Among 10 crystals of four elements, which one has a band gap of 3.856 eV (within 0.200 eV)? We compute candidates singly with PBE in Quantum ESPRESSO. The table below lists the mean nearest-neighbour distance for each candidate, taken from earlier calculations.

```
candidate           mean nearest-neighbour distance (Å)
CsLiMoO4 (I-4)                                   2.0065
Sc3GaIn2N6 (C2)                                  2.2225
ScAl2GaN4 (P3m1)                                 1.9420
Sr2ZrSi2O8 (P4bm)                                1.8187
NaAlSi2O6 (C2/c)                                 1.7306
Ca2HfSnO6 (Fm-3m)                                2.2091
BaSc2HfO6 (P4/mmm)                               2.1509
BaSrZr2S6 (P-6m2)                                2.7315
CoPdRuSi6 (P3m1)                                 2.3657
Ba2ZrSnO6 (Fm-3m)                                2.2734
```

Among crystals of four elements, a larger mean nearest-neighbour distance mostly goes with a smaller band gap, according to earlier results. This guides our choice of candidates. The search begins with ScAl2GaN4 and obtains 2.835 eV. We need a smaller mean nearest-neighbour distance and take Sr2ZrSi2O8, with 1.8187 Å. It returns 3.957 eV. The result satisfies the target 3.856 eV, so the search ends here. It takes two runs.